The search covers 10 crystals of space group R-3m and seeks a maximum atomic spin moment of 2.91 μB, within 0.09 μB, using PBEsol in VASP 6.6.1 for one candidate after another. The calculations use crystal structures relaxed beforehand with another method, PBE.

For each candidate, the density of states near the Fermi level is already known from earlier calculations:

| candidate | DOS within 0.2 eV of the Fermi level (states/eV per atom) |
|---|---|
| CrNi3 | 1.6 |
| TiNbAl2Co4 | 0.5 |
| Al2Co2Cu | 1.1 |
| Mn2GaTlCo4 | 0.8 |
| CeY | 3.1 |
| Fe4Ni | 1.1 |
| Fe2Co3Ni3 | 1.5 |
| Co2Au3 | 1.2 |
| FeNi4Au2 | 1.5 |
| NiPd | 1.7 |

Earlier results for crystals of space group R-3m show that those with a higher density of states near the Fermi level mostly have a smaller maximum atomic spin moment. This guides the choice of candidates.

The first result, for Fe4Ni, is 2.54 μB. Since the value lies below the target, the search picks Mn2GaTlCo4, whose density of states near the Fermi level of 0.8 states/eV per atom is lower. It gives 2.88 μB. This matches the target of 2.91 μB, and the search ends after two runs.